The aim was a band gap of 0.80 eV for CaMnTe2 (C2/m), within 0.01 eV, by varying the strain along [010] under uniaxial stress. Calculations used revPBE in SIESTA 5.4.2. The structures used here had been relaxed with PBE. Only -2.25, -1.5, -0.75 and 0 % are available as settings for the runs.

At -0.75 %, the result is 0.86 eV. The value exceeds the target. A second run at -2.25 % gives 0.74 eV.

From a straight line through the last two results, the target lies at about -1.50 %. At -1.5 %, the closest setting, the value is 0.80 eV. The search stops here, since the result matches 0.80 eV within the tolerance.